**Finding a crystal with a chosen formation energy among crystals of space group Pm that contain boron**

We search 13 crystals of space group Pm that contain boron for a formation energy of -0.4956 eV/atom, allowing 0.0200 eV/atom either way. One candidate at a time, the formation energy is calculated with LDA in VASP. Here are the values of volume per atom for the candidates, known from earlier calculations.

```
candidate,volume per atom (Å³)
FeCoNi2B4,7.533
MnFe2NiB4,7.618
FeCo2NiB4,7.443
Al2InBSb4,26.743
Mn2Fe5CoB4,8.246
Al2InBAs4,21.041
Al2InBP4,18.677
Fe2NiPdB4,8.112
Fe2CoNiB4,7.476
Mn2Fe5PtB4,8.777
In7BAs2P6,23.525
FeCoPt2B4,9.126
Mn2Fe5NiB4,8.279
```

For crystals of space group Pm that contain boron, earlier results point to a simple trend: the volume per atom and the formation energy tend to rise together, so a larger volume per atom mostly means a higher formation energy. That trend guides our choice.

1. We begin with Al2InBP4, which gives -0.2908 eV/atom.
2. Too high. The next candidate should have a smaller volume per atom, so we pick FeCoPt2B4, with 9.126 Å³, and get -0.2589 eV/atom.
3. With FeCoPt2B4 we ended up further from the target, contrary to the rule of thumb. Clearly volume per atom does not decide everything, and we continue. We are too high, which points to a crystal with a smaller volume per atom. With 7.443 Å³, FeCo2NiB4 fits, and it gives -0.4944 eV/atom.

So this crystal is the one we were searching for, and we can stop here.